Which of 14 crystals that contain oxygen has a density of 7.751 g/cm³, within 0.200 g/cm³? To answer this, we calculated the density of the candidates one at a time, with RPBE in SIESTA 5.4.2.

The following table lists the candidates together with their mean atomic mass, known in advance.

```
candidate                  mean atomic mass (u)
ZnCdO2 (P4/mmm)                            52.4
SrZrO3 (cubic perovskite)                  45.4
Si3GeO8 (Cmmm)                             23.7
CaSnO3 (cubic perovskite)                  41.4
BaTiO3 (P4mm)                              46.6
Sc2O3 (R-3c)                               27.6
NbPO5 (P4/nmm)                             29.1
SiGeO4 (F-43m)                             27.5
KTaO3 (R-3)                                53.6
Na2TaNbO6 (P4/mmm)                         41.6
Hf3GeO8 (P3)                               61.3
Li2ZnGe2O6 (P2)                            29.1
Mg2TiSiO6 (R3)                             22.1
ZrHfO4 (Pban)                              55.6
```

Earlier results for crystals that contain oxygen show that those with a higher mean atomic mass mostly also have a higher density, and this was used to guide the choice of candidates.

The search opened with SiGeO4, which gave 2.288 g/cm³.

As that fell short of the target, ZrHfO4 followed, a crystal with a higher mean atomic mass (55.6 u), and it gave 7.859 g/cm³.

The search therefore stopped with this crystal as the one being looked for.